Searching crystals that contain iron for a target net spin moment per atom

The aim is to identify one of 11 crystals that contain iron with a net spin moment per atom of 1.0 μB, accurate to 0.1 μB, and PBEsol calculations in SIESTA 5.4.2 are carried out candidate by candidate. Before these calculations, all structures were relaxed using r2SCAN. The density of states near the Fermi level of each candidate is known from earlier calculations and is listed in the following table.

| candidate | DOS within 0.2 eV of the Fermi level (states/eV per atom) |
|---|---|
| Fe3Ni3Pt2 (P-4m2) | 0.933 |
| BaHfFe2O6 (P4/mmm) | 0.627 |
| MnFe2Pt5 (I4/mmm) | 0.880 |
| LuFe2BiO6 (P4/mmm) | 0.517 |
| Fe2PtPb (F-43m) | 0.559 |
| MnFePt6 (P4/mmm) | 0.799 |
| SrLuFe2O5 (P4/mmm) | 0.416 |
| InFe (P6/mmm) | 0.764 |
| SrLaFe2O5 (P4/mmm) | 0.449 |
| SrSc2FeO6 (R-3) | 0.567 |
| Sr2NbFeO6 (P4/mmm) | 0.266 |

Earlier results for crystals that contain iron show that those with a higher density of states near the Fermi level mostly have a larger net spin moment per atom, and this trend guided the choice of candidates.

The first candidate is BaHfFe2O6, whose net spin moment per atom comes out as 0.5 μB. Because the last value is too low, MnFe2Pt5 is chosen next for its higher density of states near the Fermi level of 0.880 states/eV per atom, yielding 1.5 μB. A straight line through the last two points indicates a density of states near the Fermi level of about 0.754 states/eV per atom, and InFe, whose density of states near the Fermi level of 0.764 states/eV per atom is the nearest among the rest, returns 1.0 μB. The crystal thus satisfies the requirement, and the search concluded after three runs.